I need the strain along [010] under uniaxial stress at which ZrGeO4 (P2_1/m) has a minimum direct gap of 3.78 eV, with a tolerance of 0.01 eV. To find it I ran PBEsol calculations in VASP at several settings. All structures used here had already been relaxed with PBE. My runs are limited to -2, -1, 0, +1 and +2 %.

The first run, at 0 %, gives 3.84 eV.

This is above the target, but one run alone does not show the trend. The second run, at -2 %, gives 3.71 eV.

A linear estimate from the last two points puts the target near -0.9 %. I ran the closest setting, -1 %, and got 3.78 eV.

This is close enough to the target of 3.78 eV, and the search ends after three runs.

I list the runs here in the sequence in which I carried them out.

```
strain (%)	minimum direct gap (eV)
0	3.84
-2	3.71
-1	3.78
```